## A wanted density among crystals that contain bismuth

I look for a density of 4.863 g/cm³, within 0.300 g/cm³, among 12 crystals that contain bismuth. Each candidate is calculated separately with PET-OMat-S in UPET 0.3.1. The mean atomic mass is known in advance for all candidates:

| candidate | structure | mean atomic mass (u) |
|---|---|---|
| AlGa3Bi2As2 | Cm | 100.5 |
| Li2VBiS6 | R-3 | 46.6 |
| Al2Ga2BiAs3 | Fmm2 | 78.4 |
| VAlBi | P3_112 | 95.6 |
| Hf6BiSb | P-6m2 | 175.2 |
| Ni3Sn2BiSb | Cm | 106.3 |
| Rb5Sr2Bi3 | I4/mmm | 123.0 |
| NiAuSn6Bi2 | P2 | 138.6 |
| CeCuBi | half-Heusler | 137.5 |
| AlGaBi2 | P3m1 | 128.7 |
| Pd2RuBi3 | R-3c | 156.8 |
| BaPd2Bi2 | P4/mmm | 153.6 |

Earlier results for crystals that contain bismuth show that those with a higher mean atomic mass mostly have a higher density. I use this to choose candidates. The first calculation, for CeCuBi, gives 8.806 g/cm³. Too high. Moving to a lower mean atomic mass, the next choice is Al2Ga2BiAs3 (78.4 u), which yields 5.037 g/cm³. This is the crystal I was looking for.